Ba2HfSe2S2 (I4/mmm): biaxial strain in the (001) plane needed for a chosen mean nearest-neighbour distance

This search looks for the biaxial strain in the (001) plane that brings the mean nearest-neighbour distance of Ba2HfSe2S2 (I4/mmm) to 2.7839 Å, within 0.0008 Å, using PET-OMat-S in UPET. Calculations are available at -1.2, 0, +1.2 and +2.4 % and at no other settings.

At 0 % the result is 2.7724 Å. Stretching a crystal usually moves its atoms apart. With the current value too low, that points to +2.4 %, which gives 2.7837 Å. This is within the tolerance, so the search ends.